**Al5GaN6 (Cm): choice of share of Al replaced by Sn for a target maximum gap near the Fermi level**

vdW-DF-C09 calculations in SIESTA are used to find the share of Al replaced by Sn that gives Al5GaN6 (Cm) a maximum gap near the Fermi level of 2.04 eV. A result within 0.09 eV counts as a match. Structures were relaxed beforehand with LDA. The settings that can be computed are 0, 6.67, 10 and 20 %.

At 6.67 %, the first result is 2.90 eV. The value lies above the target. A second point is needed. At 20 %, the result is 2.10 eV. That is within the allowed distance from 2.04 eV. The search is complete.